Among 14 films that contain tellurium, we look for an electron affinity of 4.10 eV within 0.06 eV. Candidates are run one after another with HSE06 in VASP 6.6.1. Prior to these calculations, each structure was relaxed using PBEsol.

Known values of the band gap, taken from earlier calculations, are given for all candidates in the table.

```
candidate              crystal structure    film  band gap (eV)
Ge3TeSeS(11-20)                     P3m1   7.9 Å           1.11
GeSn4Te2S3(010)                      R3m   8.3 Å           1.23
ZnTe(110)                    zinc blende   4.3 Å           3.23
Ge3Te2S(010)                          Cm   4.0 Å           1.19
Pb5TeSe4(110)                       C2/m   8.2 Å           1.44
MnCdTe2(11-20)                      P3m1   9.0 Å           2.14
CaTe(110)                      rock salt   6.7 Å           1.68
LiInTe2(11-20)                      P3m1  11.3 Å           1.71
GeSnTe2(010)                          Cm   6.5 Å           0.56
BaTe3(100)                       P-42_1m   7.9 Å           1.73
Al2TeC(11-20)                        R3m   7.2 Å           1.49
Mg3TeSeS(100)                       Imm2   6.4 Å           2.98
ZnBe3Cd2Te3Se3(10-10)               P31m  12.2 Å           2.68
Sc2Ge2Te3Se2(010)                     Cm   5.7 Å           1.88
```

The choice is guided by earlier results for films that contain tellurium: where the band gap is larger, the electron affinity is mostly smaller.

Starting from BaTe3(100), the calculated electron affinity is 3.96 eV. Below target, so we choose a smaller band gap. Al2TeC(11-20) (1.49 eV) gives 3.62 eV. Contrary to the rule of thumb, Al2TeC(11-20) moved further from the target. Band gap alone does not decide the outcome, and we carry on. Since the result falls short, the next pick has a smaller band gap: Ge3TeSeS(11-20) at 1.11 eV, yielding 3.88 eV. The linear estimate from the last two results is a band gap of about 0.79 eV. GeSnTe2(010), with 0.56 eV, is nearest among those left and gives 4.11 eV. With this result, the crystal that was looked for is found after four runs.